**Sifting through crystals that contain cadmium in pursuit of a given band gap**

Calculations with WC in FLEUR, made one candidate at a time, are used to find which of 13 crystals that contain cadmium reaches a band gap of 1.9 eV, within 0.1 eV. Before any of these values were calculated, the structures were relaxed using PBEsol.

The mean atomic mass of each candidate is already known, and is listed below.

\begin{tabular}{lrr}
\hline
candidate & structure & mean atomic mass (u) \\
\hline
Be2CdHgS4 & P3m1 & 57 \\
Li2ZnCdAs2 & P-4m2 & 57 \\
Mg3CdTe3Se & Pmm2 & 81 \\
MgAl4CdO8 & F-43m & 27 \\
ZnCdGe2O6 & R3 & 42 \\
CdPb3S4 & R-3m & 108 \\
CdFeNiPb & P4mm & 109 \\
Cd2ReC2 & Imm2 & 87 \\
Cd4SeS3 & P3m1 & 78 \\
KCdCl3 & cubic perovskite & 52 \\
Cd4TeSe3 & R-3m & 102 \\
Cd3Cu7Ag2 & P-4m2 & 83 \\
Cd2Pb2SeS3 & P3m1 & 102 \\
\hline
\end{tabular}

For crystals that contain cadmium, past results indicate that the mean atomic mass and the band gap tend to move in opposite directions. A higher mean atomic mass therefore points to a smaller band gap, which informs the next choice.

1. Beginning with KCdCl3, we obtain a band gap of 1.7 eV.
2. To bring the value up, the next choice has a lower mean atomic mass: ZnCdGe2O6, at 42 u, giving 1.9 eV.

At 1.9 eV, ZnCdGe2O6 is close enough to 1.9 eV, so the search ends after two runs.